Our question concerns HfTiO4 (Pnc2): which biaxial strain in the (001) plane yields a mean nearest-neighbour distance of 1.9177 Å within 0.0020 Å? We proceed by running MACE-MPA-0 calculations in MACE 0.3.16. Calculations are available only at -2.4, -1.2, 0, +1.2 and +2.4 %, so the answer has to be one of these settings.

Starting at 0 %, we find 1.9235 Å. At present the result is too high. We know that stretching a crystal usually moves its atoms apart, and this points towards -2.4 %. That setting gives 1.9056 Å.

A linear estimate based on the last two results gives about -0.8 %. The closest setting available is -1.2 %, and there the result is 1.9142 Å. No available setting meets the tolerance. The neighbouring settings -1.2 % and 0 % bracket 1.9177 Å, yet both miss it. -1.2 % comes closest, with 1.9142 Å, and linear interpolation puts the target at roughly -0.7 %.

Here, in the order they were made, are all the runs discussed above.

| strain (%) | mean nearest-neighbour distance (Å) |
|---|---|
| 0 | 1.9235 |
| -2.4 | 1.9056 |
| -1.2 | 1.9142 |